To find the strain along [010] under uniaxial stress that brings the minimum direct gap of Cs5Br2Cl3 (Cmmm) to 4.657 eV within 0.005 eV, a series of PBEsol calculations was run in VASP 6.6.1. Calculations are, however, available only at -1, 0, +1 and +2 %, so the answer must be drawn from these settings alone.

Starting at 0 %, one obtains 4.689 eV. As the value is above the target and the direction is not yet known, a second point is taken at −1 %, giving 4.720 eV. Taking the last two results to lie on a straight line gives an estimate of about +1.0 %, and the run is made at the nearest available setting, +1 %. It gives 4.656 eV. The result lies within the tolerance, so no further runs are needed.